## Screening films with (010) faces by ionisation energy

This search covers 15 films with (010) faces. The target is an ionisation energy of 7.3 eV, within 0.1 eV. We run LDA in VASP 6.6.1 for one candidate at a time. We did not relax the structures with the same method. The relaxation was done before, with PBE.

Earlier calculations give the band gap of each candidate. The table lists them.

| candidate | crystal structure | film | band gap (eV) |
|---|---|---|---|
| GeSnS2(010) | Cm | 7.9 Å | 0.97 |
| Si3Ge5C2(010) | Cm | 7.3 Å | 0.31 |
| Si4GeSn(010) | Imm2 | 6.1 Å, H-capped | 1.00 |
| GeSnO4(010) | Cmmm | 6.6 Å | 1.18 |
| Sn2Sb2Se5(010) | Cm | 11.8 Å | 0.88 |
| Ge2SnTe3(010) | Cm | 6.5 Å | 0.53 |
| HfTiO4(010) | P2_1/c | 9.5 Å | 2.83 |
| TiO2(010) | Pnma | 7.5 Å | 3.11 |
| Cu2GeS3(010) | Cc | 17.0 Å | 0.29 |
| SiGeSn(010) | Cm | 8.4 Å, H-capped | 1.05 |
| ZrHfO4(010) | Cmmm | 10.4 Å | 2.62 |
| Ge2TeS(010) | Cm | 6.0 Å | 0.78 |
| InAlN2(010) | Pmc2_1 | 11.6 Å | 0.88 |
| Zn2CdSe2S(010) | Cm | 6.1 Å | 1.68 |
| BiSeI(010) | Pnma | 8.4 Å | 1.82 |

We use a trend from earlier results. In films with (010) faces, a larger band gap usually comes with a higher ionisation energy.

The first candidate is Sn2Sb2Se5(010). The calculation gives 5.0 eV. The value is below the target. So the next crystal should have a larger band gap. ZrHfO4(010) has 2.62 eV, and it gives 7.3 eV. This is the crystal we were looking for.